Setting strain along [010] under uniaxial stress so that WO3 (P2_1/c) has the wanted band gap

We look for the strain along [010] under uniaxial stress that brings the band gap of WO3 (P2_1/c) to 3.198 eV, within 0.010 eV, calculating each setting with HSE06@PBE in GPAW. All structures used here come from a prior relaxation with PBEsol. We can only run the calculations at -4.5, -3, -1.5 and 0 %.

The first run, at 0 %, gives 3.111 eV. The value from the first run, made at the extreme setting, is too low. With only one direction left, we take -1.5 % next. The result is 3.179 eV.

We keep going in the same direction, to -4.5 %, since the last step did not go far enough. The result is 3.304 eV. Between -4.5 % and -1.5 % the value crosses the target, so we place the next run at -3 %. The result is 3.230 eV. The search stops here. The results for -3 % and -1.5 %, adjacent settings, enclose the target of 3.198 eV, but neither is close enough. We record -1.5 %, with 3.179 eV, as the closest, and estimate by linear interpolation that the target would be reached at about -2.1 %.